The question is at which biaxial strain in the (110) plane the volume per atom of NiO (rock salt) equals 8.947 Å³, to within 0.020 Å³. It is answered by rigid-ion Morse calculations carried out in LAMMPS. Runs are available only at the following settings: -3, -2, -1 and 0 %.

Starting at -3 %, the result is 8.843 Å³. The current result is too low. It is known that stretching a crystal usually gives it more volume. Accordingly, -1 % is chosen next. Result: 9.072 Å³. From a linear estimate the target lies at about -2.1 %. At -2 %, the nearest available setting, the value is 8.956 Å³. The result agrees with the target of 8.947 Å³ within the tolerance. The search is complete after three runs.